# Search among crystals that contain nitrogen for a crystal with a given band gap

I want to find, among 13 crystals that contain nitrogen, one with a band gap of 0.61 eV, within 0.09 eV. I compute the candidates one after another with PBE in VASP.

The table below lists the mean nearest-neighbour distance of each candidate, taken from earlier calculations.

| candidate | structure | mean nearest-neighbour distance (Å) |
|---|---|---|
| TaVN2 | Imm2 | 2.13 |
| MgSc2N2F2 | F-43m | 2.06 |
| YScAlN3 | Pmmm | 2.20 |
| Ti3Si3N8 | Pm | 1.79 |
| Sc2AlGaN4 | Pmm2 | 2.00 |
| Zr3HfW2N6 | P-3m1 | 2.25 |
| Al5GaN6 | R3 | 1.91 |
| Sc2CuSiN4 | P-6m2 | 1.96 |
| Ta3NbN4 | Pmm2 | 2.23 |
| YSc2AlGa2N6 | Pmm2 | 2.14 |
| Y6ScInN8 | R-3m | 2.41 |
| CaSnPN | R3m | 2.50 |
| Ti4CN | P2/c | 2.08 |

For crystals that contain nitrogen, earlier results show the mean nearest-neighbour distance and the band gap mostly moving in opposite directions: a larger mean nearest-neighbour distance, a smaller band gap. I choose the candidates with this in mind.

1. I begin with Ti3Si3N8 and obtain a band gap of 1.76 eV.
2. Too high. The next candidate has a larger mean nearest-neighbour distance: Sc2AlGaN4 (2.00 Å). The result is 1.38 eV.
3. The linear estimate points to a mean nearest-neighbour distance of about 2.43 Å. I take Y6ScInN8, whose mean nearest-neighbour distance of 2.41 Å is nearest among the remaining ones, and get 0.44 eV.
4. Too low. The next candidate has a smaller mean nearest-neighbour distance: Zr3HfW2N6 (2.25 Å). The result is 0.00 eV.
5. The result for Zr3HfW2N6 went against the expected direction, so the mean nearest-neighbour distance is not all that matters. I carry on with the search. Since the result falls short of the target, I choose YSc2AlGa2N6, with a smaller mean nearest-neighbour distance of 2.14 Å. It yields 1.07 eV.
6. I estimate with a straight line through the last two results that the target lies at a mean nearest-neighbour distance of about 2.19 Å. The nearest remaining candidate, YScAlN3 (2.20 Å), gives 0.55 eV.

The result is close enough to 0.61 eV, so this crystal is my answer.